### Searching crystals that contain aluminium for a chosen band gap

We have 13 crystals that contain aluminium and want one with a band gap of 1.7 eV, within 0.1 eV. The band gap is calculated for one candidate at a time, with r2SCAN+rVV10 using VASP. These calculations start from structures that had been relaxed with r2SCAN, not with the method used for the values themselves.

We start from the mean atomic mass, which is known for all candidates. It is listed here:

| candidate | structure | mean atomic mass (u) |
|---|---|---|
| Al2GaIn2N5 | I-4m2 | 42.34 |
| HfTi3Al2C2 | P3m1 | 50.01 |
| AlGa2Sb2P | P3m1 | 73.49 |
| ZnAl4CdSe8 | C2 | 65.53 |
| Al5InAs6 | Pmm2 | 58.27 |
| Y3Sc3AlN7 | Cm | 37.62 |
| Sc5Al3N8 | P-6m2 | 26.11 |
| AlIn2SbN2 | Imm2 | 67.73 |
| AlW3 | Immm | 144.63 |
| TaNbAl2O8 | Immm | 37.98 |
| AlGaAg2O4 | P-3m1 | 47.06 |
| LiAlO2 | I4_1/amd | 16.48 |
| La2YAlO6 | P4/mmm | 48.97 |

In earlier results for crystals that contain aluminium, the mean atomic mass and the band gap have mostly moved in opposite directions, so that a higher mean atomic mass usually means a smaller band gap. We follow this pattern when choosing the next candidate.

Our first choice is Y3Sc3AlN7, and its band gap turns out to be 0.7 eV.

That is too low, so the next candidate should have a lower mean atomic mass: LiAlO2, at 16.48 u. It gives 7.2 eV.

Too high. Sc5Al3N8, with a higher mean atomic mass of 26.11 u, comes next. It yields 1.7 eV.

Sc5Al3N8 meets the target with 1.7 eV. The search took three runs.